# What share of N replaced by As gives GaN (wurtzite) the volume per atom we are after

The question was at which share of N replaced by As the volume per atom of GaN (wurtzite) reaches 20.1 Å³, to within 0.6 Å³. I've tried to answer it with PBEsol calculations in the unnamed code. Bear in mind that the only settings available for runs are 0, 33.3, 50, 83.3 and 100 %.

To begin with I did a run at 0 % and got 11.4 Å³.

The opening run took the setting at one limit of the range and fell short. Every remaining candidate therefore lay on one side, and 50 % came next, giving 16.1 Å³.

Fitting a straight line to the last two runs points to about 93 %. The run at 100 %, as close to that as the settings allow, gave 22.6 Å³.

Going by a straight line through the two most recent runs, the target should lie near 81 %. I used the nearest available setting, 83.3 %, which gave 20.3 Å³.

That falls within the tolerance, so no further runs were needed.